There are 8 crystals that contain indium to choose from. We want one with a density of states near the Fermi level of 0.131 states/eV per atom, give or take 0.010 states/eV per atom. We calculate one candidate at a time with PBE in CP2K 2026.2. Below is the mean nearest-neighbour distance of each candidate. These numbers are from earlier calculations.

| candidate | structure | mean nearest-neighbour distance (Å) |
|---|---|---|
| AlIn3P2N2 | P3m1 | 2.27 |
| InCuPtSn | F-43m | 2.93 |
| InAs | NiAs type | 2.90 |
| AlInAu | half-Heusler | 2.76 |
| InCuH2O2 | P-4m2 | 1.47 |
| InRu | CsCl type | 2.81 |
| YIn3 | Cu3Au type | 3.29 |
| InTlSeS | P4/mmm | 2.94 |

I used a trend from earlier results for crystals that contain indium. In these, a larger mean nearest-neighbour distance mostly comes with a higher density of states near the Fermi level.

We start with InCuPtSn. The result is 0.494 states/eV per atom.

That value is too high. We move to a smaller mean nearest-neighbour distance and take AlIn3P2N2, whose mean nearest-neighbour distance is 2.27 Å. The result is 0.138 states/eV per atom.

It meets the target within the tolerance. The search needed two runs to find this crystal.